**Searching crystals of space group P4/mmm that contain iridium for a chosen elastic constant C33**

The task is to pick from 11 crystals of space group P4/mmm that contain iridium the one whose elastic constant C33 is 452 GPa, to within 10 GPa. Each candidate in turn is calculated with PET-OMAD-S, using UPET.

The mean nearest-neighbour distance of every candidate is known from earlier calculations. The table lists them.

| candidate | mean nearest-neighbour distance (Å) |
|---|---|
| NbRhIr2 | 2.737 |
| CuIr | 2.621 |
| NbIr | 2.784 |
| TaIr | 2.783 |
| Ga2CuIr | 2.596 |
| Hg2Ir | 2.736 |
| TaCo2Ir | 2.608 |
| Co2IrSi3 | 2.421 |
| IrRu | 2.684 |
| TaCu2Ir | 2.629 |
| Al2CuIr | 2.567 |

Earlier results on crystals of space group P4/mmm that contain iridium show mean nearest-neighbour distance and elastic constant C33 rising together in most cases. So a larger mean nearest-neighbour distance points to a higher elastic constant C33.

First comes TaCo2Ir, with a result of 416 GPa.

That is too low. So we take a crystal with a larger mean nearest-neighbour distance: TaCu2Ir, at 2.629 Å. It gives 291 GPa.

The result for TaCu2Ir moved away from the target, against the rule of thumb. So mean nearest-neighbour distance is not all that counts. The search goes on. Since the value is too low, the next candidate has a larger mean nearest-neighbour distance. That is NbRhIr2, with 2.737 Å. Its result is 446 GPa.

This crystal fits. No further candidate is needed.